# Screening sheets that contain bismuth for band gap

We seek, among 11 sheets that contain bismuth, a crystal whose band gap is 0.43 eV to within 0.09 eV. Each candidate is calculated in turn using PBEsol in Quantum ESPRESSO. For each candidate, the mean nearest-neighbour distance from earlier calculations is:

```
candidate	mean nearest-neighbour distance (Å)
GeSnBi4Se8	2.84
SrBi2Te4	3.14
GeSnBi4S8	2.72
LiBiBr4	2.78
NaBiCl4	2.71
GeSnBi4Te8	3.03
GeBi2Te2S2	2.85
KBiCl4	2.76
BiSbS2O	2.34
BiSBr	2.82
Bi2S3	2.77
```

For sheets that contain bismuth, earlier results indicate that the band gap is mostly smaller where the mean nearest-neighbour distance is larger. The choice of candidates follows this trend.

For GeBi2Te2S2, the first candidate, the calculation gives 0.00 eV. The result falls short of the target. We therefore choose KBiCl4, whose mean nearest-neighbour distance is smaller (2.76 Å), and obtain 2.68 eV. A straight line through the last two results puts the target at a mean nearest-neighbour distance of about 2.84 Å. Of the remaining candidates, GeSnBi4Se8 comes nearest (2.84 Å). It gives 0.40 eV. Since this agrees with the target 0.43 eV, the crystal sought has been found.